Which of the crystals that contain cadmium has the wanted band gap

The question was which of these 11 crystals that contain cadmium has a band gap of 3.1 eV, give or take 0.1 eV. I ran the candidates one by one with B3LYP in VASP 6.6.1. The structures were relaxed first, with r2SCAN. These calculations used them as they were. These are the known mean atomic masses of the candidates:

| candidate | structure | mean atomic mass (u) |
|---|---|---|
| Cd6Te3Se2S | P3m1 | 103.94 |
| Mg4CdO5 | I-4m2 | 28.96 |
| Zn3CdS4 | P-4m2 | 54.60 |
| Cd4Te2SeS | P3m1 | 101.98 |
| Cd2SiGeAs4 | I-4 | 78.15 |
| SrCdPF | P4/nmm | 62.50 |
| HgCdTe2 | Pmc2_1 | 142.05 |
| Cd7Se3S4 | R3m | 82.29 |
| Cd2TeS | Cm | 96.12 |
| HgCdTe2 | P3m1 | 142.05 |
| CdPbTe2 | P3m1 | 143.70 |

Among crystals that contain cadmium, a higher mean atomic mass mostly goes with a smaller band gap. That guides the choice here. The first run was for Cd4Te2SeS. It gave a band gap of 1.2 eV. The result was below the target. So I went to a lower mean atomic mass and chose Mg4CdO5 (28.96 u). That gave 3.8 eV. A linear estimate from the last two results points to a mean atomic mass near 48.62 u. The closest remaining candidate is Zn3CdS4 (54.60 u). The result was 3.2 eV. That matches 3.1 eV within the tolerance. This is the one. It took three runs.